A screen of crystals that contain nitrogen for a chosen static permittivity

The task: find, among 11 crystals that contain nitrogen, one with a static permittivity of 15.66, to within 0.30. Each candidate is calculated separately with PBE in VASP 6.6.1. The table lists the minimum direct gap for each candidate. These values come from earlier calculations.

| candidate | structure | minimum direct gap (eV) |
|---|---|---|
| NaNO3 | R3m | 2.59 |
| Ti2N2O | Cmc2_1 | 2.13 |
| Al2GaAsN2 | P2_1 | 2.01 |
| Mg4TiN4 | P-43m | 2.62 |
| SiSnN2O | Cc | 2.29 |
| Al2GaInN4 | P-42m | 1.77 |
| AlN | wurtzite | 4.03 |
| Y3InN4 | C2/m | 1.43 |
| GaAlN2 | R3m | 2.52 |
| Al7GaN8 | Pm | 3.69 |
| GaAl3N4 | P-43m | 3.32 |

Among crystals that contain nitrogen, earlier results link minimum direct gap and static permittivity: those with a larger minimum direct gap mostly have a lower static permittivity. This helps us pick.

For AlN, the first candidate, the static permittivity is 8.73. The result is below the target. Next: a crystal with a smaller minimum direct gap, namely Al7GaN8 (3.69 eV). Result: 8.96. Too low. We move to a smaller minimum direct gap and pick GaAl3N4, whose minimum direct gap is 3.32 eV. This gives 9.06. Since the result is too low, we choose a crystal with a smaller minimum direct gap. This is Mg4TiN4, at 2.62 eV. Its result is 15.55. So the search ends with this crystal, close enough to 15.66.